At which pressure does the minimum direct gap of CS2 (rutile) come to 3.49 eV, within 0.05 eV? We answer this with calculations using HSE06+D3 in VASP. We restrict the calculations to the settings 0, 2, 4 and 6 GPa, since the setup admits no others.

At 4 GPa, the first calculation yields 3.26 eV.

We are below the target and do not yet know the direction, so we probe 2 GPa. The result is 3.52 eV.

The value falls within the tolerance. We stop the search.